## Which of the films that contain magnesium has the wanted band gap

Find which of 11 films that contain magnesium has a band gap within 0.090 eV of 1.865 eV. Each candidate is calculated in turn, using r2SCAN in GPAW.

We begin with the mean nearest-neighbour distance of each candidate, known from earlier calculations.

| candidate | crystal structure | film | mean nearest-neighbour distance (Å) |
|---|---|---|---|
| MgTe(10-10) | wurtzite | 4.0 Å | 2.7177 |
| MgCdSeS(11-20) | P3m1 | 6.3 Å | 2.4558 |
| MgSe(11-20) | wurtzite | 8.4 Å | 2.5153 |
| MgCdHgTe3(010) | Imm2 | 6.9 Å | 2.7766 |
| MgPbTeSe(11-20) | R3m | 8.5 Å | 2.6937 |
| MgO(001) | rock salt | 6.3 Å | 2.0960 |
| Mg2Ge(111) | antifluorite | 3.7 Å | 2.7148 |
| LiMgAs(110) | half-Heusler | 4.4 Å | 2.5798 |
| MgC2(001) | I4/mmm | 11.2 Å | 1.5677 |
| SrMgSe2(110) | P4/mmm | 11.8 Å | 2.8062 |
| Mg2Si(111) | antifluorite | 3.7 Å | 2.6982 |

For films that contain magnesium, earlier results show the band gap is mostly smaller where the mean nearest-neighbour distance is larger. That points the way.

First, MgO(001): 4.175 eV. Too high. We therefore take SrMgSe2(110), whose mean nearest-neighbour distance is larger (2.8062 Å), and obtain 1.792 eV. The target of 1.865 eV is met by SrMgSe2(110) (1.792 eV), after two runs.